We ask which of 11 crystals of four elements has an effective electron mass of 0.74 mₑ, within 0.02 mₑ. The effective electron mass is calculated with HSE06 in VASP 6.6.1, one candidate at a time.

As a starting point, the following table gives the band gap of each candidate, taken from earlier calculations.

| candidate | band gap (eV) |
|---|---|
| MgZnCd2Te4 (Pm) | 1.944 |
| Mg3ZnC4N8 (C2) | 5.151 |
| Zn2GaAgS4 (I-42m) | 2.685 |
| Ba2TaAsO6 (Fm-3m) | 3.338 |
| KMg2GaS4 (I-42m) | 3.832 |
| Ba2BiSbO6 (R-3) | 2.885 |
| Li8SnPbO8 (Amm2) | 3.579 |
| ZnHgSeS (P3m1) | 1.227 |
| HgPbSeS (P3m1) | 1.170 |
| Ga4SiGeSe2 (I-4) | 1.471 |
| Mg2GaAgS4 (I-42m) | 3.296 |

Earlier results give a useful pointer here: among crystals of four elements, those with a larger band gap tend, in most cases, to have a larger effective electron mass as well.

A first calculation on Mg2GaAgS4 yields 0.24 mₑ.

As the value is too low, the next candidate should have a larger band gap. For Mg3ZnC4N8, with 5.151 eV, the calculation gives 0.74 mₑ.

The search thus ends with this crystal, which matches the target of 0.74 mₑ within the tolerance. In total it took two runs.